The search concerns which of 11 crystals that contain tin has a transverse speed of sound of 2.358 km/s to within 0.070 km/s. Candidates are evaluated one by one using r2SCAN in VASP 6.6.1. Earlier calculations provide the mean nearest-neighbour distance of every candidate, and these values are collected below.

```
candidate        structure  mean nearest-neighbour distance (Å)
Si3SnO8               Cmmm                                1.804
InNiSn        half-Heusler                                2.671
Be2SiSnSbAs3            P1                                2.344
CdSn3S4              Pm-3m                                2.856
CoSn             CsCl type                                2.716
BeAg2SnS4            I-42m                                2.277
PtSnO4                P2/m                                2.015
SrAlSnH               P3m1                                2.187
GeSn                 P-3m1                                2.626
MgSnAs2              I-42d                                2.618
Si5Ge2Sn              Amm2                                2.400
```

The choice of candidates is guided by earlier results for crystals that contain tin, in which those with a larger mean nearest-neighbour distance mostly show a lower transverse speed of sound.

1. The search begins with Be2SiSnSbAs3, for which a transverse speed of sound of 3.168 km/s is calculated.
2. The result lies above the target, and the next candidate is therefore MgSnAs2, whose mean nearest-neighbour distance is larger at 2.618 Å. A value of 2.394 km/s is obtained.

This crystal is therefore the one sought, and the search was ended after two runs.